The task is to find the strain along [0001] under uniaxial stress that brings the minimum direct gap of Cd2SiGeO6 (R3) to 2.008 eV, within 0.008 eV. Each run is a calculation with PBEsol in the unnamed plane-wave code. Runs are possible only at the settings 0, +0.8, +1.6 and +2.4 %.

The first run is at 0 %. It gives 2.173 eV. The first setting lies at the end of the range. Its value is too high. So the search continues on the one side that is left, with +1.6 %. This gives 2.069 eV.

A straight line through the last two runs reaches the target at about +2.54 %. The nearest available setting is +2.4 %. It gives 2.008 eV. That completes the search. The answer is +2.4 %, with a value of 2.008 eV, after three runs.